The question was which of 10 crystals that contain sulfur had a Fermi velocity of 4.296 ×10⁵ m/s, within 0.200 ×10⁵ m/s. I calculated the Fermi velocity for one candidate at a time with LAK in VASP. The structures were not relaxed in these runs, as that had already been done with r2SCAN.

Each candidate's mean atomic mass was known in advance and is given here.

```
candidate         mean atomic mass (u)
LiMoS2 (R-3m)                     41.8
V2SeS (Imm2)                      53.2
HgSnTeS (P4/mmm)                 119.7
Cd2TeS (R-3m)                     96.1
AgAuSeS (R3m)                    104.0
Hg2SeS (R-3m)                    128.1
NbS (NiAs type)                   62.5
ScNbCS (R3m)                      45.5
In2TeS (R-3m)                     97.3
Ti2SeS (Imm2)                     51.7
```

In earlier results for crystals that contain sulfur, the Fermi velocity was mostly higher when the mean atomic mass was higher, which I used to pick the next candidate. The first candidate was Ti2SeS, and its Fermi velocity came out as 2.495 ×10⁵ m/s. The result fell short, so the next pick was Cd2TeS, which has a higher mean atomic mass (96.1 u). That gave 4.305 ×10⁵ m/s. With this crystal inside the tolerance, the search was complete after two runs.